There are 11 candidates, all crystals that contain oxygen. The goal is a minimum direct gap of 1.18 eV, with a tolerance of 0.10 eV. Calculations use HSE06@PBE in GPAW 26.7.0, one crystal at a time. Before these calculations, each structure was relaxed with PBE.

For every candidate, the mean atomic mass is already known:

```
candidate  structure  mean atomic mass (u)
MgZrAl2O6        R32                  26.5
ZrGeO3          Amm2                  42.4
Ga2SiGeO7         Cm                  32.0
SrZr2SnO6     P4/mmm                  48.5
Mg3B2O6         Pnnm                  17.3
TaAlPb2O6     P4/mmm                  71.8
YMgGaO4         I4mm                  35.3
Ba4Sb2O       I4/mmm                 115.5
Li2TaAsO6         R3                  36.6
In2O3           Pbca                  55.5
HfZn2GeO6         R3                  47.8
```

For crystals that contain oxygen, mean atomic mass and minimum direct gap tend to move in opposite directions. Earlier results show a higher mean atomic mass mostly paired with a smaller minimum direct gap. This steers the choice.

First up: Ga2SiGeO7, with a calculated minimum direct gap of 4.23 eV. The result is too high. Next is In2O3, with a higher mean atomic mass (55.5 u). It gives 2.30 eV. By a linear estimate, the target lies near a mean atomic mass of 69.1 u. The next candidate is TaAlPb2O6 (71.8 u), the closest left. It gives 3.00 eV. The rule of thumb fails for TaAlPb2O6. The result moved away from the target. The mean atomic mass is only a partial guide. As the value exceeded the target, Ba4Sb2O, whose mean atomic mass is higher at 115.5 u, was calculated next and gave 1.21 eV. This crystal fits the requirement. No further candidates are needed.